### Search over strain along [100] under uniaxial stress for a target density in FeCoB2 (I-4m2)

The aim here is to find the strain along [100] under uniaxial stress at which FeCoB2 (I-4m2) has a density of 7.35 g/cm³, within 0.01 g/cm³. The density was calculated with PBEsol in VASP. The setting can take only the values -1, 0, +1 and +2 %, and no other values were available for the calculations.

A first run at +1 % gives 7.32 g/cm³. At this point the value is too low. It is known that stretching a crystal usually lowers its density. Following this, we chose 0 %, which gives 7.35 g/cm³. This is within the tolerance, so the search is complete.